Task: find which of 10 single layers that contain tellurium has a maximum atomic spin moment of 2.638 μB, within 0.100 μB. The maximum atomic spin moment is calculated for one candidate at a time with PBEsol in VASP. The mean nearest-neighbour distance of each candidate is known from earlier calculations and is listed below.

| candidate | mean nearest-neighbour distance (Å) |
|---|---|
| NiTe | 2.51 |
| CrWSn2Te6 | 2.74 |
| LaNdTe6 | 3.14 |
| VFeTe2S2 | 2.37 |
| VSbTe3Se | 2.64 |
| V2Te3S | 2.49 |
| MnBiSbTe4 | 2.93 |
| VPtTe2Se2 | 2.51 |
| VSbTeSe3 | 2.56 |
| HfVTe4 | 2.75 |

For single layers that contain tellurium, earlier results link a larger mean nearest-neighbour distance to a mostly larger maximum atomic spin moment. The next candidate is chosen on that basis. The first candidate is MnBiSbTe4. Its maximum atomic spin moment comes out as 4.131 μB. Above target. The next candidate, VSbTe3Se, has a smaller mean nearest-neighbour distance of 2.64 Å and returns 1.124 μB. A straight line through the two latest points meets the target near a mean nearest-neighbour distance of 2.79 Å, so HfVTe4 (2.75 Å) is chosen. Result: 1.409 μB. Status after three runs: no crystal found. The results and the search rule place the mean nearest-neighbour distance of the wanted crystal between 2.75 Å and 2.93 Å, and no remaining candidate has a mean nearest-neighbour distance there. Closest so far: HfVTe4, with 1.409 μB.